We search for the biaxial strain in the (001) plane that sets the density of AlGaCu2S4 (I-4) to 3.955 g/cm³ within 0.005 g/cm³. Each run uses PBE in the unnamed code. Calculations are available only at -3, -2, -1 and 0 %.

Our first run uses -2 % and returns 3.919 g/cm³.

The result to date is too low. The next step follows from the fact that stretching a crystal usually lowers its density. Setting -3 % gives 3.956 g/cm³.

The search is complete after two runs, as this result lies within the tolerance.

Between the runs, interpolation gives about -2.97 % for exactly 3.955 g/cm³.